## Finding the biaxial strain in the (010) plane that gives W3MoSi8 (P2/m) a chosen density

The task is to find the biaxial strain in the (010) plane at which the density of W3MoSi8 (P2/m) reaches 9.274 g/cm³, within 0.030 g/cm³. We answer this with MACE-MPA-0 calculations in MACE 0.3.16. In this workflow the setting can take the values -3.6, -2.4, -1.2 and 0 % and nothing in between.

Our first setting is 0 %. The result is 8.925 g/cm³.
So far the result is too low, and stretching a crystal usually lowers its density. The search therefore moves to -1.2 %, on the side that corrects this, and obtains 9.093 g/cm³.
Fitting a straight line to the last two runs places the target at about -2.5 %. We take -2.4 %, the nearest available setting, which yields 9.263 g/cm³.
That is close enough to 9.274 g/cm³ to fall within the tolerance, and the search stops after three runs.